## Determination of the thickness of a film with (11-20) faces at which Ge2PbC (P-6m2) attains a target density of states near the Fermi level

The aim was to find the thickness of a film with (11-20) faces for which the density of states near the Fermi level of Ge2PbC (P-6m2) equals 0.26 states/eV per atom to within 0.02 states/eV per atom. To this end, PBE calculations were run with the unnamed plane-wave code. No runs can be carried out except at 3.9, 5.9, 7.9 and 9.8 Å.

A first calculation was made at 5.9 Å, yielding 0.38 states/eV per atom. With the value above the target and only one run available, a second point was required. At 3.9 Å, 0.57 states/eV per atom was obtained.

The previous change increased the deviation from the target. The direction was therefore reversed, and a run at 7.9 Å gave 0.36 states/eV per atom. The target was approached but not reached. The setting was therefore advanced to 9.8 Å, which gave 0.26 states/eV per atom. The tolerance is met, and the search is concluded with four runs in total.